The biaxial strain in the (010) plane is varied until the calculated density of WMo3S8 (Pmm2) comes within 0.02 g/cm³ of 5.54 g/cm³. All runs use PET-OMat-S+D3(BJ) in UPET. Results may be obtained at -2.4, -1.2, 0, +1.2 and +2.4 %, but not at intermediate or other settings.

A first calculation at 0 % gives a value of 5.75 g/cm³. At this stage the result was too high. It is known that stretching a crystal usually lowers its density. Accordingly, the search moved to +2.4 %, where the calculated value was 5.53 g/cm³. This result lies within the tolerance, and the search ended. An interpolation between the runs gives about +2.29 % for exactly 5.54 g/cm³.